Finding the biaxial strain in the (10-10) plane that gives AlGa2InO6 (P-3m1) the strain normal to the plane we want

We run MACE 0.3.16 with MACE-MPA-0 on AlGa2InO6 (P-3m1) and change the biaxial strain in the (10-10) plane until the strain normal to the plane lands on −1.4 %, within 0.2 %. The settings we can actually compute are -1.5, -0.75, +0.75 and +1.5 %, and that is the full list.

At +0.75 %, our first calculation gives −0.8 %. Right now we are too high. Here the physics helps: a crystal that is stretched in a plane usually gets thinner across it. That points us to +1.5 %, which gives −1.5 %.

We are within the tolerance now, so we can stop. In total it takes two runs. An interpolation between the runs gives about +1.393 % for exactly −1.4 %.